Among 11 crystals that contain antimony, one with a transverse speed of sound of 1.563 km/s within 0.040 km/s is sought. Candidates are calculated one after another using MACE-MPA-0 in MACE.

Values of mean nearest-neighbour distance for the candidates, obtained in earlier calculations, are collected in the table below.

```
candidate      structure  mean nearest-neighbour distance (Å)
Fe2BSb              P2_1                               2.1663
AlSb           NiAs type                               2.8715
GaIn3SbAs3          Pmm2                               2.6304
AlSb3As2P2          Pmm2                               2.5829
GaIn2Sb2P          I-4m2                               2.6516
Al3SbAs2            P3m1                               2.5021
InCdSbS              R3m                               2.6531
TaBe2SbAs4          Pmm2                               2.3606
LaCeAu2Bi2Sb2       Pmm2                               3.1144
BaNbSbO6            P312                               2.1013
SbO                Pm-3m                               2.3378
```

Earlier results for crystals that contain antimony show that those with a larger mean nearest-neighbour distance mostly have a lower transverse speed of sound. This trend guides the choice of candidates.

Calculated first, TaBe2SbAs4 has a transverse speed of sound of 1.858 km/s.

The value lies above the target. The search therefore moves to AlSb3As2P2, with a larger mean nearest-neighbour distance of 2.5829 Å, and obtains 1.573 km/s.

The result matches the target of 1.563 km/s within the tolerance, so this is the crystal that was looked for.